Finding the biaxial strain in the (0001) plane at which MoS2 (P6_3/mmc) reaches a wanted mean nearest-neighbour distance

At which biaxial strain in the (0001) plane does the mean nearest-neighbour distance of MoS2 (P6_3/mmc) reach 2.3879 Å, within 0.0010 Å? We answer this with LDA calculations in VASP 6.6.1. Runs can be performed at -2, -1, 0, +1 and +2 %, but not at any intermediate setting.

At 0 %, the first result is 2.3814 Å.

The value we have is too low, and stretching a crystal usually moves its atoms apart. This places the next run at +2 %, which returns 2.3951 Å.

The last two runs suggest, on a straight line, a setting of about +0.9 %. We use +1 % and get 2.3881 Å.

The result falls within the tolerance, and no further runs are needed.